## Screening crystals that contain barium by shear modulus

We search 13 crystals that contain barium for a shear modulus of 19.51 GPa, within 2.00 GPa. Each candidate is calculated in turn with SevenNet-l3i5 in SevenNet 0.13.0. Earlier calculations provide the mean nearest-neighbour distance for all candidates. They are listed here.

```
candidate               mean nearest-neighbour distance (Å)
BaSr2CdFe2O6 (Cm)                                      2.20
BaCu3Ru4O12 (Im-3)                                     2.00
Ba2TaCoO6 (P4/mmm)                                     2.16
BaSrNb2O6 (Fm-3m)                                      2.23
Ba4ZrHfPb2O12 (I4/mmm)                                 2.29
Ba2ScSnO6 (Fm-3m)                                      2.27
BaHgS2 (R-3m)                                          2.55
BaAl2Ga2 (C2/m)                                        2.84
Ba6Na2BiSbO12 (R-3)                                    2.30
Ba4SO3 (Cmce)                                          2.74
BaTiSnPbO6 (Ama2)                                      2.06
BaVBi2 (I4/mmm)                                        3.14
Ba2MgTeO6 (Fm-3m)                                      2.17
```

The choice is guided by earlier results for crystals that contain barium. In these, the shear modulus is mostly lower where the mean nearest-neighbour distance is larger.

The first candidate is Ba4ZrHfPb2O12. Its shear modulus comes out at 75.08 GPa.

To bring the value down, a crystal with a larger mean nearest-neighbour distance is chosen. This is BaVBi2 (3.14 Å), which gives 13.74 GPa.

To bring the value up, a crystal with a smaller mean nearest-neighbour distance is chosen. This is Ba4SO3 (2.74 Å), which gives 20.88 GPa.

This crystal matches the target. No further candidates are needed.